Calculations with rev-vdW-DF2 in VASP 6.6.1 are made, candidate by candidate, to find which of 9 crystals that contain bismuth reaches a volume per atom of 30.006 Å³ within 0.700 Å³. The table below lists the known mean atomic mass of each candidate.

| candidate | mean atomic mass (u) |
|---|---|
| RuBiO3 (P4mm) | 71.61 |
| Bi2Sb2Te5Se (C2/m) | 137.85 |
| MnBiO3 (C2/m) | 62.38 |
| GeSnBi2Sb2Te8 (C2/m) | 133.83 |
| GeBiSb3Se7 (P3m1) | 99.97 |
| Bi2TeSeS (C2/m) | 131.32 |
| FeBi2Se4 (R-3m) | 112.81 |
| Pb2Bi2Se5 (P-3m1) | 136.36 |
| GeBi3SbTe7 (P3m1) | 142.88 |

Among crystals that contain bismuth, a higher mean atomic mass has mostly gone with a larger volume per atom in earlier results. The choice of candidate is guided by this.

The search starts with Bi2Sb2Te5Se, which gives 32.913 Å³. As the last value lies above the target, Bi2TeSeS, with a lower mean atomic mass of 131.32 u, follows. It yields 29.887 Å³. The target of 30.006 Å³ is met, so this is the crystal that was looked for.